Which of these 15 crystals that contain oxygen has a mean nearest-neighbour distance of 2.2473 Å, within 0.0200 Å? We'll check them one by one, using MACE-MPA-0 in MACE.

Here's the mean atomic mass of each candidate. That part is known already.

| candidate | mean atomic mass (u) |
|---|---|
| Sr2HfO4 (I4/mmm) | 59.68 |
| TaFeSnPbO6 (F-43m) | 65.87 |
| Hf3GeO8 (C2/m) | 61.34 |
| Ca6SnPbO2 (Fm-3m) | 59.84 |
| Ba2TaGaO6 (Fm-3m) | 62.13 |
| BaTaNO2 (P4/mmm) | 72.86 |
| TiSnPb2O6 (Pmm2) | 67.70 |
| BiO2 (P4_2/mnm) | 80.33 |
| AlSiGeO6 (P2) | 24.85 |
| Hf2TiSiO8 (Cmm2) | 46.74 |
| CrInO3 (R3c) | 42.96 |
| YTaGe2O6 (Fm-3m) | 51.11 |
| Li2TaVO6 (R-3) | 34.18 |
| CaMgSO (Pmmm) | 28.11 |
| La2PbO4 (Cmcm) | 78.43 |

In crystals that contain oxygen, earlier results link the two. A higher mean atomic mass mostly means a larger mean nearest-neighbour distance. We let that steer the choice. First candidate: Hf2TiSiO8. Result: 1.9037 Å. Too low. So next we want a higher mean atomic mass. That's BaTaNO2, at 72.86 u. It gives 2.2453 Å. This crystal fits. The search ends here.